**Searching crystals that contain selenium for a given minimum direct gap**

The goal: among 16 crystals that contain selenium, find a minimum direct gap of 1.28 eV. Within 0.07 eV is fine. The minimum direct gap comes from WC, run in FLEUR, candidate by candidate. The geometries here were relaxed with PBEsol first. These calculations used them as they were.

First, the mean atomic mass. We already have it for all of them:

| candidate | structure | mean atomic mass (u) |
|---|---|---|
| Zn2Cd2SeS3 | P3m1 | 66 |
| Mg2AlAgSe4 | I-42m | 62 |
| Zn2SeS | P-4m2 | 60 |
| MgZnTeSe | Pmm2 | 74 |
| Na4SrSe2I2 | P4/mmm | 66 |
| ZnCdSeS | R3m | 72 |
| Pb3TeSe2 | P-3m1 | 151 |
| MgZn3Se2S2 | P3m1 | 55 |
| GePbSeS | R3m | 98 |
| Ge3TeSeS | Cm | 76 |
| Mg4TeSeS2 | P3m1 | 46 |
| ZnPbSeS | R3m | 96 |
| Be5CdSe6 | P3m1 | 53 |
| KYSe2 | R-3m | 71 |
| CaPbSe2 | R-3m | 101 |
| Cd4SeS3 | P3m1 | 78 |

For crystals that contain selenium, a higher mean atomic mass mostly goes with a smaller minimum direct gap. That is what earlier results show. So it guides our choice.

Start with MgZn3Se2S2. It comes out at 1.66 eV. That's above the target. We go for a higher mean atomic mass: KYSe2, with 71 u. Result: 2.61 eV. That's the wrong way for KYSe2, even though the rule of thumb said otherwise. So the mean atomic mass isn't everything. The search goes on. Since the result is too high, the next candidate has a higher mean atomic mass: CaPbSe2, at 101 u, giving 1.26 eV. So this is the crystal we were looking for.